**Which of the crystals that contain arsenic reaches a target effective electron mass**

Among 15 crystals that contain arsenic, we look for an effective electron mass of 0.354 mₑ within 0.030 mₑ, computing each candidate with r2SCAN in the unnamed code. The table below lists the band gap of each candidate from earlier calculations.

| candidate | structure | band gap (eV) |
|---|---|---|
| AlIn2SbAs2 | Cm | 0.485 |
| Sr6Li2SbAsO12 | R-3 | 3.830 |
| CdSiAs2 | I-42d | 1.089 |
| Ga6SbAs2P3 | Pm | 0.778 |
| RbMg2AsSe | I-4m2 | 1.000 |
| AlGa2Sb2As | C222_1 | 0.788 |
| La3Au3As4 | I-43d | 0.783 |
| AlGa2InSbAs3 | Pm | 0.664 |
| Al3InSbAs3 | Cm | 1.201 |
| Ga4In4As3P5 | Amm2 | 1.004 |
| Al4CdAs4Se | R3m | 1.938 |
| Na4Zn3HgAs4 | I-42m | 0.427 |
| AlIn3Sb3As | R3m | 0.390 |
| ScGaAs2O8 | P-4 | 4.823 |
| RuAs2 | Pnnm | 0.584 |

Earlier results for crystals that contain arsenic show that those with a larger band gap mostly have a larger effective electron mass. This guides the choice of the next candidate.

Candidate one is RbMg2AsSe, which yields 0.179 mₑ.

The result lies below the target. We move to a larger band gap and choose Al4CdAs4Se (1.938 eV), which yields 0.342 mₑ.

With its value inside the tolerance around the target of 0.354 mₑ, this crystal completes the search after two runs.